## Screening of crystals of space group Fd-3m for a target band gap

Calculations with TPSS in VASP 6.6.1 were performed for one candidate at a time, to identify which of 11 crystals of space group Fd-3m has a band gap of 4.09 eV within 0.20 eV. The table below lists the mean nearest-neighbour distance of each candidate as known from earlier calculations.

```
candidate  mean nearest-neighbour distance (Å)
Ge3N4                                    1.952
Sn3N4                                    2.137
SnO2                                     1.934
AuPd                                     2.764
Nb                                       2.859
SiO2                                     1.613
Hf3N4                                    2.115
LiAl                                     2.734
GeO2                                     1.723
CO2                                      1.375
Zr3N4                                    2.140
```

Earlier results for crystals of space group Fd-3m show that those with a larger mean nearest-neighbour distance mostly have a smaller band gap. This trend guided the choice of candidates. Starting with Zr3N4, the band gap comes out as 0.65 eV. To raise the result, a candidate with a smaller mean nearest-neighbour distance was selected: CO2, with 1.375 Å. It gives 3.96 eV. This crystal meets the criterion, and the search stops here.